# Locating a target maximum zone-centre phonon frequency without LO shift among crystals that contain thallium

Which of 9 crystals that contain thallium has a maximum zone-centre phonon frequency without LO shift of 334.58 cm⁻¹, within 10.00 cm⁻¹, is determined with LDA in VASP 6.6.1, the maximum zone-centre phonon frequency without LO shift being calculated for one candidate at a time. The candidates are listed below together with their mean nearest-neighbour distance, taken from earlier calculations.

```
candidate         mean nearest-neighbour distance (Å)
TlS (I4/mcm)                                   2.7277
AlTlAsP (R3m)                                  2.4712
TlSe (I4/mcm)                                  2.8456
MgTl (CsCl type)                               3.0939
YTl (CsCl type)                                3.1994
MgZrTlIr (F-43m)                               2.8389
TlAg (P4/mmm)                                  3.0161
NaTlF4 (R-3m)                                  2.2038
Tl2TeCl6 (Fm-3m)                               2.7231
```

For crystals that contain thallium, a larger mean nearest-neighbour distance has mostly been found together with a lower maximum zone-centre phonon frequency without LO shift. The next candidate is chosen on this basis. NaTlF4 is calculated first and yields 451.34 cm⁻¹. Too high a value is obtained, so the search moves to a larger mean nearest-neighbour distance. For AlTlAsP, with 2.4712 Å, the result is 375.97 cm⁻¹. A mean nearest-neighbour distance of about 2.6180 Å is estimated for the target by a straight line through the last two points. Tl2TeCl6, with 2.7231 Å, comes nearest and yields 310.55 cm⁻¹. The search ends without a match. The mean nearest-neighbour distance of the wanted crystal is placed between 2.4712 Å and 2.7231 Å by the results so far and by the rule that guided the search. None of the candidates not yet tried lies in that range. Closest was Tl2TeCl6, at 310.55 cm⁻¹.